Adjustment of pressure to reach the required elastic constant C12 of InN (wurtzite)

Target: an elastic constant C12 of 139.1 GPa for InN (wurtzite), tolerance 2.0 GPa. Variable: pressure. Calculations: PET-OMAD-S in UPET 0.3.1. Calculations can be carried out for 0, 1.5, 3 and 6 GPa only, and at no other setting.

A first calculation at 0 GPa returns 102.5 GPa. Result of the first run, made at an extreme setting: too low. This leaves settings on one side only. 1.5 GPa is run next and gives 110.6 GPa.

By a linear estimate, the target lies at about 6.8 GPa. Running at the nearest available setting, 6 GPa, gives 140.5 GPa. This is within tolerance of the target, and the search ends.